Calculations with PBE in the unnamed plane-wave code are used to determine the biaxial strain in its plane at which the mean nearest-neighbour distance of Zr2TeSeS2 (single layer) comes to 2.6690 Å, within a tolerance of 0.0020 Å. The settings available for the runs are limited to 0, +1.5, +3 and +6 %.

A first calculation at +1.5 % returns 2.6563 Å. The result up to this point is too low. It is known that stretching a crystal usually moves its atoms apart, so the setting has to be shifted accordingly, and with +6 % the calculation gives 2.6930 Å.

If the last two results are joined by a straight line, the target falls at about +3.1 %. The closest setting on offer is +3 %, which gives 2.6681 Å. This lies within the tolerance of the target, so the search ends here.